### Locating the pressure that yields a desired lattice parameter a for SiO2 (P6_3/mmc)

At which pressure does the lattice parameter a of SiO2 (P6_3/mmc) reach 5.275 Å, within 0.003 Å? We answer this with MACE-MPA-0 calculations in MACE. Runs can be carried out only at 0, 2, 4 and 6 GPa, with no intermediate settings.

At 4 GPa, the initial calculation yields 5.230 Å.
The value obtained so far is too low. It is known that pressure usually shortens the lattice parameters, so the search moves to 2 GPa and obtains 5.252 Å.
The last two results, joined by a straight line, meet the target at roughly -0.1 GPa. At 0 GPa, the nearest setting, the calculation yields 5.276 Å.
This lies within the tolerance, and the search ends after three runs.